### Crystals of space group F-43m: screening by density

Target: a density of 6.963 g/cm³ ± 0.500 g/cm³, sought among 16 crystals of space group F-43m. Each candidate is a separate PBE calculation in VASP. The candidates and their previously known mean atomic mass are listed here.

```
candidate	mean atomic mass (u)
Ta5Cu	161
Si5Te	45
Sb3S5	66
BeSnAs4	71
Li4TmGe	45
Cu5Pt2	101
SrBe4Cd	39
Li2GaC6	17
Ta4IrGe	165
Mg2WO4	42
Zr2BeS4	46
Rh8H	92
SrAl4Bi	67
Pt3Ir4	193
ZrPdSe4	86
RhRu4Te	106
```

Earlier work on crystals of space group F-43m suggests that their mean atomic masses and densities mostly rise together, a higher mean atomic mass going with a higher density. That guided the selection here. First candidate: Cu5Pt2, 7.882 g/cm³. To bring the value down, a candidate with a lower mean atomic mass is needed. Rh8H, whose mean atomic mass is 92 u, gives 11.775 g/cm³. The result for Rh8H moved away from the target, against the rule of thumb, so mean atomic mass does not decide the matter on its own. The search continues. With the result too high, the next choice is SrBe4Cd, which has a lower mean atomic mass (39 u). The calculation gives 4.259 g/cm³. On a linear estimate the target corresponds to a mean atomic mass of about 58 u. Among those left, Sb3S5 lies closest with 66 u. Its result is 2.953 g/cm³. Against expectation, Sb3S5 took the result away from the target. Clearly more than mean atomic mass is involved. The search proceeds with the remaining candidates. To bring the value up, a candidate with a higher mean atomic mass is needed. ZrPdSe4, whose mean atomic mass is 86 u, gives 6.916 g/cm³. The result lies within the tolerance, which makes this the crystal being looked for.